Finding the share of In replaced by Ga that gives InAs (wurtzite) a chosen density

At what share of In replaced by Ga does the density of InAs (wurtzite) come to 5.14 g/cm³, within 0.01 g/cm³? I answered this with PBE calculations in the unnamed code. It should be said that runs could only be carried out at 0, 25, 50, 75 and 100 %, and no intermediate settings were considered.

The search began with a run at 100 %, giving 5.07 g/cm³.

The first run used the setting at one end of the available range, and the value it gave was too low. This meant that only the settings on one side of it were left to try, so the next run used 75 %, which gave 5.14 g/cm³. This lies close enough to the target of 5.14 g/cm³, and the search was therefore stopped after two runs.